This entry follows a search through 12 crystals of space group P-3m1 for an elastic constant C33 of 219.71 GPa, within 10.00 GPa. Each candidate is calculated in turn with MACE-MPA-0, using MACE 0.3.16. Earlier calculations have already provided the volume per atom for all candidates. They are:

| candidate | volume per atom (Å³) |
|---|---|
| Ti8Al2C3N3 | 11.72 |
| TiNb2MoN4 | 10.41 |
| Hf8Al2C3N3 | 14.02 |
| BaSr2Ti3O9 | 12.55 |
| MnZnTe2 | 24.55 |
| VCrAs2 | 15.85 |
| GdMn2Sb2 | 24.46 |
| Al6NiAg3 | 17.02 |
| SrTiAl2O6 | 11.54 |
| BaNa2S2 | 27.71 |
| Zr8Al2C3N3 | 14.77 |
| Fe3Co6Si2Ge | 11.30 |

For crystals of space group P-3m1, earlier results point to a rule: a larger volume per atom usually means a lower elastic constant C33. That guides the choice of candidates.

The first candidate is Zr8Al2C3N3, with an elastic constant C33 of 282.87 GPa. Too high. We move to a larger volume per atom and try Al6NiAg3 (17.02 Å³), which gives 142.06 GPa. From the last two results, a straight line suggests a volume per atom of roughly 15.78 Å³. We try VCrAs2 (15.85 Å³), the nearest remaining, and get 219.03 GPa. So this is the crystal we were looking for.